Aim: find among 9 films with (001) faces that contain silicon one whose ionisation energy is 5.101 eV, within 0.100 eV. Candidates are run one by one with r2SCAN in VASP 6.6.1. Before these calculations, all structures were relaxed with PBE.

From earlier work, the band gap of each candidate is as follows.

| candidate | crystal structure | film | band gap (eV) |
|---|---|---|---|
| SiGeO4(001) | P2/c | 7.0 Å | 3.3 |
| HfSi2O6(001) | – | 8 Å, Hf at the surface | 1.5 |
| PtSiS(001) | P2_13 | 11.7 Å | 0.7 |
| Si(001) | C2/m | 11.1 Å, H-capped | 1.3 |
| Si5Se2O8(001) | – | 9 Å, Se at the surface | 2.8 |
| Si5S2O8(001) | – | 9 Å, S at the surface | 3.3 |
| Si3Ge(001) | C2/m | 6.7 Å, H-capped | 1.9 |
| Si2Ge(001) | C2/c | 16.2 Å, H-capped | 0.8 |
| SiO2(001) | P4_12_12 | 5.3 Å | 3.9 |

For films with (001) faces that contain silicon, earlier data show a higher ionisation energy mostly accompanying a larger band gap. That trend informs which candidate comes next.

The calculation for Si2Ge(001), the first candidate, gives 4.561 eV. The value falls short, so we pick Si(001), with a larger band gap of 1.3 eV. Result: 5.152 eV. This crystal is the one sought, and the search ends.